Which of 13 crystals that contain indium has a band gap of 0.63 eV, within 0.10 eV? The candidates are calculated one by one with mBJ in VASP 6.6.1. Prior to these calculations, all structures were relaxed with r2SCAN. For all candidates, the mean atomic mass is available beforehand. The values are as follows.

| candidate | structure | mean atomic mass (u) |
|---|---|---|
| Ga3InN4 | Cm | 47.5 |
| Al2GaIn3Sb6 | P31m | 99.9 |
| InO | I4/mmm | 65.4 |
| Y2GaIn3N6 | Cm | 56.3 |
| In4Te5O | Cm | 111.3 |
| ScZnInO4 | R3m | 41.3 |
| AlInO3 | R3c | 38.0 |
| YIn3N4 | P2_1/m | 61.2 |
| Ga2InSbAs2 | P3m1 | 87.6 |
| InP | zinc blende | 72.9 |
| CaZrIn2O6 | R32 | 45.7 |
| LaSc4InN6 | C2/m | 43.1 |
| YScIn4N6 | Cm | 56.4 |

In earlier results for crystals that contain indium, the mean atomic mass and the band gap mostly move in opposite directions: a higher mean atomic mass goes with a smaller band gap. This is used to select candidates.

The first crystal calculated is CaZrIn2O6, with the result 4.11 eV. Since the value is too high, a candidate with a higher mean atomic mass follows, namely Al2GaIn3Sb6 with 99.9 u. The calculation gives 0.69 eV. This identifies the crystal sought, after two runs.